The question is which biaxial strain in the (001) plane brings the minimum direct gap of MgZn3S4 (Pmm2) to 3.13 eV, within 0.01 eV. It is answered with HSE06@PBE in GPAW. The crystal structures were relaxed with PBE before these calculations. Values are available at 0, +1, +2 and +3 %. Other settings have no entries.

The search begins at 0 %, with a result of 3.39 eV. At the end setting of the first run, the value was too high. So the search can only move one way. +1 % comes next, with a result of 3.30 eV. The last two runs give a linear estimate of about +2.9 %. The next run is at +3 %, the nearest available setting. It gives 3.13 eV. This meets the target of 3.13 eV. The setting is +3 %, with 3.13 eV. The search took three runs.